At which strain along [001] under uniaxial stress does the volume per atom of Na2Zn2SeC (P4mm) reach 17.882 Å³, within 0.040 Å³? Calculations with PET-OMat-S in UPET answer this. Calculations are available only at -2.4, -1.2, 0, +1.2 and +2.4 %.

At 0 %, the first result is 18.305 Å³. Because stretching a crystal usually gives it more volume, a value that is too high calls for a move to -1.2 %. That setting gives 18.120 Å³. A linear estimate from the last two runs puts the target near -2.7 %. The closest setting available is -2.4 %, which gives 17.901 Å³. The result is within the tolerance, so the search stops here, after three runs.

The runs are given below in the sequence in which they were performed.

| strain (%) | volume per atom (Å³) |
|---|---|
| 0 | 18.305 |
| -1.2 | 18.120 |
| -2.4 | 17.901 |